Reaching a chosen volume per atom in PdCu3N (Pm-3m) by adjusting biaxial strain in the (110) plane

At which biaxial strain in the (110) plane does the volume per atom of PdCu3N (Pm-3m) reach 11.62 Å³, within 0.03 Å³? To answer this, calculations with PBEsol in SIESTA are run at several settings. A run is possible at each of -1.5, 0, +1.5 and +3 %, and these are the only settings we can use.

At 0 %, the initial run gives a value of 11.25 Å³. The result up to this point is too low. It is known that stretching a crystal usually gives it more volume, so the setting has to be shifted accordingly, and with +1.5 % the calculation gives 11.43 Å³. A linear estimate from the last two runs places the target at roughly +3.1 %, so the next run is at the nearest available setting, +3 %. It gives 11.61 Å³. With this result inside the tolerance, the search stops, having taken three runs in total.